At which pressure does the minimum direct gap of H2C9S2N2Cl2 (P-1) come to 2.010 eV, within 0.010 eV? Calculations with HSE06+D3 in VASP answer this. For this exercise, the available settings are limited to 0, 0.5, 1, 1.5 and 2 GPa.

The first run, at 0 GPa, gives 2.132 eV.

Since the starting setting was an extreme one and its result came out too high, the search can only move in one direction. Trying 0.5 GPa gives 2.051 eV.

That moved in the right direction, though not far enough. Going further, to 1 GPa, gives 2.011 eV.

The target of 2.010 eV is now met within the tolerance, and the search is complete.